From 13 crystals that contain strontium, a crystal with a formation energy of -3.112 eV/atom, within 0.100 eV/atom, was sought. Each candidate was calculated individually with PBE in CP2K 2026.2.

The table below gives the mean nearest-neighbour distance for each candidate, as obtained in previous calculations.

| candidate | mean nearest-neighbour distance (Å) |
|---|---|
| SrAg2Si2 (I4/mmm) | 2.6618 |
| BaSrTi2O6 (Amm2) | 2.0769 |
| BaSrPt10 (P6/mmm) | 2.7931 |
| CsSrCl3 (P1) | 3.0942 |
| Sr2TiPbO6 (I4/m) | 2.1268 |
| SrMg (CsCl type) | 3.6374 |
| CsSrICl2 (P4mm) | 3.1208 |
| SrAu2As2 (P4/nmm) | 2.7939 |
| BaSr3Zr4O12 (Pm) | 2.2163 |
| SrZr3Pb2O9 (Amm2) | 2.1365 |
| Sr3CaAs2H2 (Fmmm) | 2.6766 |
| SrSnP (P-6m2) | 3.0127 |
| SrLi3ScTe4 (P-43m) | 2.8741 |

Earlier results for crystals that contain strontium had shown a tendency for those with a larger mean nearest-neighbour distance to have a higher formation energy as well, and the search made use of this.

For Sr2TiPbO6, the first crystal calculated, the result was -2.389 eV/atom. As the last result was too high, the search moved to a smaller mean nearest-neighbour distance and took BaSrTi2O6 (2.0769 Å), giving -3.128 eV/atom. With this result, the crystal that was looked for had been found.